At which share of Zn replaced by Mg does the formation energy of Zn2Ag (P6_3/mmc) reach -0.0358 eV/atom, within 0.0100 eV/atom? Calculations with PET-OMAD-S in UPET answer this. The choice is limited to 0, 25, 50, 75 and 100 %, since runs are possible only there.

A first run at 50 % yields -0.0077 eV/atom. A second run is needed to find the direction, as the value is too high. At 25 % it gives -0.0377 eV/atom. That is close enough to -0.0358 eV/atom. The search needed two runs in all. By interpolation, the value -0.0358 eV/atom itself lies at about 26.6 %.